Using PBE in GPAW, we went through 14 crystals of space group I-42d one candidate at a time, looking for one with a longitudinal speed of sound of 2.9 km/s, within 0.1 km/s.

We start from the volume per atom values of the candidates, which earlier calculations have already provided.

| candidate | volume per atom (Å³) |
|---|---|
| ZnSnAs2 | 26.23 |
| LiInTe2 | 33.94 |
| ZnCdSe2 | 26.35 |
| LiInS2 | 23.37 |
| ZnSnSb2 | 32.45 |
| LiAlS2 | 20.25 |
| ZnCdTe2 | 32.40 |
| LiBS2 | 14.97 |
| BeSiAs2 | 19.41 |
| YCuS2 | 23.47 |
| ZnSiAs2 | 22.24 |
| ZnGeAs2 | 23.49 |
| SiS2 | 23.14 |
| ZnGeP2 | 20.55 |

We are guided by earlier results for crystals of space group I-42d, in which a larger volume per atom mostly came with a lower longitudinal speed of sound.

1. First in line is SiS2. Its longitudinal speed of sound is 4.8 km/s.
2. Being above the target, this calls for a candidate with a larger volume per atom. ZnCdTe2, at 32.40 Å³, gives 3.4 km/s.
3. This is too high, so we turn to a crystal with a larger volume per atom: LiInTe2, whose volume per atom is 33.94 Å³. It gives 2.9 km/s.

This meets the target of 2.9 km/s within the tolerance, so the search ends with this crystal.